This search covers 10 crystals that contain nitrogen. We seek a shear modulus of 102.57 GPa within 3.00 GPa. Each candidate is calculated in turn with PET-OMat-S in UPET. Earlier calculations give the formation energy of each candidate:

```
candidate,structure,formation energy (eV/atom)
Mn4N,Pm-3m,-0.2339
Nb2AlN,P6_3/mmc,-0.7047
TaCrN2,P4/mmm,-0.7353
Al3Ga3In2N8,Pm,-0.6685
ZrHfTi2N4,P4/mmm,-1.7541
Sc2Ga3InN6,R3,-0.7491
YScGaN3,Cmmm,-1.1314
TaNbCN,Pmma,-0.8157
ZrNb5CN5,P3m1,-1.0564
Ga3P2N,P3m1,-0.2423
```

For crystals that contain nitrogen, formation energy and shear modulus mostly move in opposite directions in earlier results. A higher formation energy therefore suggests a lower shear modulus.

1. For Nb2AlN, the first candidate, the shear modulus is 79.36 GPa.
2. Since the value is too low, we try ZrNb5CN5. Its formation energy of −1.0564 eV/atom is lower. The result is 155.03 GPa.
3. The last two results suggest, by a linear estimate, a formation energy of about −0.8126 eV/atom. TaNbCN is closest among those left, at −0.8157 eV/atom. It yields 148.53 GPa.
4. This is too high, so a crystal with a higher formation energy is next: TaCrN2, with −0.7353 eV/atom. It gives 101.25 GPa.

The tolerance is met. The search is complete after four runs.